The task is to find which of 10 crystals that contain fluorine comes to a maximum zone-centre phonon frequency without LO shift of 713 cm⁻¹, allowing 20 cm⁻¹. The candidates are calculated with PET-MAD-S 1.6 in UPET, one at a time. The volume per atom of each candidate is already known from earlier calculations and is listed in the table below.

| candidate | structure | volume per atom (Å³) |
|---|---|---|
| Cs2PtBr3F3 | Fmm2 | 28.828 |
| Ba2Sn2N3F3 | Cm | 16.569 |
| InAsF4 | Cmmm | 18.473 |
| CaSiF6 | Fm-3m | 15.259 |
| Ag4AsF | R-3m | 17.320 |
| Tl2HgBiF6 | Fm-3m | 21.023 |
| Na3ScCl4F2 | I4/mmm | 29.646 |
| Cs2Pb2I3F3 | Pmm2 | 40.315 |
| CsGeI2F | P4/mmm | 33.214 |
| Rb2LiRhF6 | P-3m1 | 15.267 |

For crystals that contain fluorine, previous calculations suggest that a larger volume per atom usually goes together with a smaller value of the maximum zone-centre phonon frequency without LO shift. The search made use of this trend. For the first candidate, Tl2HgBiF6, the calculated maximum zone-centre phonon frequency without LO shift is 454 cm⁻¹. Since the result is below the target, a crystal with a smaller volume per atom is chosen next. This is CaSiF6, whose volume per atom is 15.259 Å³, and it gives 712 cm⁻¹. With this value inside the tolerance, this crystal is the one that was looked for.